Volume per atom as a selection criterion for crystals of three elements

Calculations with PBE in VASP are carried out on 15 crystals of three elements, one at a time, to find one with a volume per atom of 32.01 Å³, within 0.90 Å³. The mean atomic mass is already known for each candidate and is listed in the following table.

| candidate | mean atomic mass (u) |
|---|---|
| GaAl3As4 (Pm-3m) | 56.3 |
| InSbTe3 (P6/mmm) | 123.9 |
| Be2HgN2 (I4/mmm) | 49.3 |
| KGe3Pb (P6_3/mmc) | 92.8 |
| MgSiN (P-6m2) | 22.1 |
| HfOF2 (P4/mmm) | 58.1 |
| Cd2TeSe5 (I4/mmm) | 93.4 |
| Tb3InOs (P6_3/mcm) | 156.4 |
| InPtCl3 (cubic perovskite) | 83.2 |
| InMoTe3 (cubic perovskite) | 118.7 |
| Sc3Ga2As (P6_3/mmc) | 58.2 |
| Ta2GeO (R-3m) | 112.6 |
| CaDyAs3 (P4mm) | 85.5 |
| Mg2Si3N (P3m1) | 24.5 |
| GaIn2As3 (Cmc2_1) | 87.4 |

Earlier results for crystals of three elements show that those with a higher mean atomic mass mostly have a larger volume per atom. This relation is used to guide the choice of candidates. The first candidate is GaIn2As3, whose volume per atom comes out as 27.77 Å³. As the result is too low, a candidate with a higher mean atomic mass is taken next. For Ta2GeO (112.6 u), the calculation gives 14.46 Å³. For Ta2GeO, the value departs from the target rather than approaching it. This indicates that other factors besides the mean atomic mass play a role. The search goes on. Being below the target, this result points to a crystal with a higher mean atomic mass. Tb3InOs, whose mean atomic mass is 156.4 u, gives 34.19 Å³. Since the result exceeds the target, the next candidate should have a lower mean atomic mass. InSbTe3, at 123.9 u, is selected and yields 40.47 Å³. The result for InSbTe3 moved away from the target, contrary to the rule of thumb, which shows that the mean atomic mass is not the only factor. The search continues. Being above the target, this result points to a crystal with a lower mean atomic mass. InMoTe3, whose mean atomic mass is 118.7 u, gives 31.15 Å³. With this result the search is complete after five runs. The crystal matches 32.01 Å³ within the tolerance.